**Required strain along [0001] under uniaxial stress for a target maximum zone-centre phonon frequency without LO shift in Sr3V2O8 (R-3m)**

The maximum zone-centre phonon frequency without LO shift of Sr3V2O8 (R-3m) depends on the strain along [0001] under uniaxial stress. Target: 882 cm⁻¹, tolerance 1 cm⁻¹. Each run is an r2SCAN calculation in the unnamed plane-wave code. Runs are possible at -1.2, 0, +1.2 and +2.4 % only.

First run, at 0 %: 900 cm⁻¹. The value is above target. To find the direction, we run at -1.2 %. Result: 911 cm⁻¹. The last two points, joined by a straight line, hit the target near +2.0 %. Next run: +2.4 %. Result: 882 cm⁻¹. The target was 882 cm⁻¹. This result is within the tolerance, so the search stops.